This section looks for a crystal among 10 crystals that contain lanthanum whose mean nearest-neighbour distance is 2.08 Å, give or take 0.03 Å. Candidates are calculated one by one with r2SCAN in VASP. Below we list the mean atomic mass, which is already available for all candidates.

| candidate | structure | mean atomic mass (u) |
|---|---|---|
| LaHfNO2 | Imma | 72.7 |
| NaLaHf2O6 | P4/mmm | 61.5 |
| CaLaPO | R-3m | 56.5 |
| La2AlSi | Amm2 | 83.2 |
| LaScAl2O6 | Fm-3m | 33.4 |
| La2Ni3 | Cmce | 90.8 |
| La3Ru8B6 | Fmmm | 75.9 |
| LaLuBiP | R3m | 138.5 |
| LaAl2BiO6 | P4_2/mcm | 49.8 |
| La2SeO2 | P-3m1 | 77.8 |

Earlier work on crystals that contain lanthanum suggests a helpful rule for them: where the mean atomic mass is higher, the mean nearest-neighbour distance is mostly larger as well. This guides the choice.

We begin with CaLaPO, whose mean nearest-neighbour distance comes out as 2.49 Å.

With the result above the target, we try LaScAl2O6, whose mean atomic mass of 33.4 u is lower. Its result is 2.01 Å.

Since the result is below the target, the next candidate should have a higher mean atomic mass. We pick LaAl2BiO6 (49.8 u), which gives 2.02 Å.

Where does this leave the search? Judging by the results and the rule used to choose candidates, the wanted mean atomic mass lies between 49.8 u and 56.5 u. None of the remaining candidates sits in that window, so the search ends after three runs. The best we found was 2.02 Å for LaAl2BiO6.